The search determines the number of layers at which the band gap of SnSeS (P3m1) reaches 1.11 eV to within 0.04 eV, using r2SCAN+rVV10 calculations in VASP 6.6.1. The runs are restricted to 1, 2, 3 and 5 layers.

Run one, at 3 layers, gives 0.90 eV. The value is too low, and one run does not show which way to go, so 1 layer is tried next: 1.30 eV.

Since the target falls between the runs at 1 layer and 3 layers, the next run, at 2 layers, gives 1.11 eV. The result matches the target of 1.11 eV within the tolerance, so the search ends after three runs.